Which of 11 crystals that contain titanium has a volume per atom of 22.0 Å³, within 0.3 Å³? To find out, the volume per atom is calculated with r2SCAN in the unnamed plane-wave code for one candidate at a time. The following table gives the mean atomic mass, known already, for all candidates.

| candidate | structure | mean atomic mass (u) |
|---|---|---|
| TiNbGe | P-62m | 71 |
| TiMoSi2Ge2 | F222 | 58 |
| Ti2CoNiSi2 | P2_1/m | 45 |
| ZrTi3N4 | Pmmm | 36 |
| KScTi2O6 | Amm2 | 28 |
| Zr2TiNiSi4 | Pm | 50 |
| HfTi2N3 | I4/mmm | 53 |
| HfTiSe4 | P2_1 | 90 |
| Ti3Al2Mo3C4 | P-3m1 | 44 |
| Ti6GaPb | P-6m2 | 71 |
| HfTi2MoO8 | Cmmm | 42 |

Among crystals that contain titanium, a higher mean atomic mass has mostly gone together with a larger volume per atom in earlier results, and the search makes use of this.

For Ti2CoNiSi2, the first candidate, the calculation gives 12.9 Å³.

Since the value falls short of the target, the search moves to HfTiSe4, whose mean atomic mass of 90 u is higher. Its result is 22.2 Å³.

The crystal sought is therefore this one, found within the tolerance of the target after two runs.